To find a crystal among 10 crystals of space group I-4 with a maximum zone-centre phonon frequency without LO shift of 703.62 cm⁻¹ (within 30.00 cm⁻¹), candidates were calculated one after another at the PET-OMat-S level using UPET 0.3.1.

Table entries below give the volume per atom of each candidate as known from earlier calculations.

| candidate | volume per atom (Å³) |
|---|---|
| Al5SbP4 | 22.418 |
| Al5AsP4 | 21.373 |
| Si4SnC5 | 11.467 |
| Al5BiP4 | 22.774 |
| In2CuAgS4 | 23.398 |
| SnC5N8 | 9.032 |
| VCu4O4 | 11.661 |
| AlGa4Sb5 | 30.067 |
| ZnCu2PbSe4 | 24.607 |
| Si5PbN8 | 10.928 |

Since earlier results for crystals of space group I-4 show that a larger volume per atom mostly goes with a lower maximum zone-centre phonon frequency without LO shift, the candidates are chosen with this in mind. The first candidate is ZnCu2PbSe4, with a calculated maximum zone-centre phonon frequency without LO shift of 194.50 cm⁻¹. As the result is too low, VCu4O4 was taken next because of its smaller volume per atom, 11.661 Å³, and it gives 695.71 cm⁻¹. Since this lies within the tolerance, this crystal is the one that was looked for, and two runs were needed in all.